The question is at which pressure the lattice parameter c of Ni2SbAs (P-6m2) reaches 5.061 Å, within 0.007 Å. It is answered by calculations with MACE-MPA-0 in MACE 0.3.16. At settings other than 0, 2, 4 and 8 GPa, no runs could be done.

The calculation at 4 GPa serves as a starting point and gives 5.016 Å.

It is known that pressure usually shortens the lattice parameters. With the current value too low, the search therefore moves to 0 GPa, where the result is 5.080 Å.

By a linear estimate based on the last two runs, the target lies at about 1.2 GPa. The next run is therefore at 2 GPa, with the result 5.047 Å.

Between the adjacent settings 0 GPa and 2 GPa the result passes the target of 5.061 Å without either value lying within the tolerance. The nearest result is that of 2 GPa, 5.047 Å. Interpolating linearly, the target would be reached at about 1.2 GPa.

For reference, the complete sequence of runs is given below.

```
pressure (GPa),c (Å)
4,5.016
0,5.080
2,5.047
```